Target volume per atom for MgZnCdO3 (P3m1): search over strain along [0001] under uniaxial stress

For MgZnCdO3 (P3m1), the strain along [0001] under uniaxial stress giving a volume per atom of 13.708 Å³ within 0.010 Å³ is located by calculations with PBE+D3 in SIESTA. Calculations are available only at the following settings: 0, +1.5, +3 and +4.5 %.

The search starts at 0 %, with a result of 13.580 Å³. It is known that stretching a crystal usually gives it more volume. As the value was too low, the search moved to +1.5 %, and the result was 13.637 Å³.

A straight line through the last two runs reaches the target at about +3.4 %. The nearest available setting is +3 %, which gives 13.706 Å³. The result agrees with the target of 13.708 Å³ within the tolerance, so no further runs were made.